For MnCO3 (R-3c), we look for the strain along [11-20] under uniaxial stress that brings the transverse strain to -0.336 %, within 0.040 %. The runs are done with PBEsol in Quantum ESPRESSO. Runs can only be done at -1, -0.5, +0.5 and +1 %. Nothing in between is available.

At +0.5 %, the first calculation yields -0.181 %.

So far the result is too high. It is known that a crystal that is stretched in one direction usually shrinks across it. This points to +1 % as the next setting, and it gives -0.361 %. That is close enough to the target of -0.336 %, so the search stops here after two runs.